Which of 10 crystals of space group Pm has a transverse speed of sound of 2.747 km/s, within 0.090 km/s? We calculate the transverse speed of sound with PBEsol in the unnamed plane-wave code, one candidate after another.

Each candidate comes with a known mean atomic mass, collected in the table below.

```
candidate     mean atomic mass (u)
Si2Ge3SnN8                    36.1
Zr2TiPtSi4                    67.2
SiGeSn4N8                     49.1
SbAs3                         86.6
Bi4IBr3O4                    105.5
Si7PbC8                       31.2
SbP3                          53.7
Al4Ga2Sb3As3                  69.8
Ca4Cl5F3                      32.9
Ba4Cl3F5                      62.6
```

Earlier results for crystals of space group Pm show that those with a higher mean atomic mass mostly have a lower transverse speed of sound. This guides the choice of candidates.

For the first candidate, Si2Ge3SnN8, the calculation yields 3.811 km/s. The result is too high. A higher mean atomic mass points to SbP3, with 53.7 u, and the calculation gives 2.471 km/s. A straight line through the last two results puts the target at a mean atomic mass of about 50.1 u. Of the remaining candidates, SiGeSn4N8 comes closest, with 49.1 u, and gives 2.762 km/s. This crystal meets the target of 2.747 km/s, and the search stops.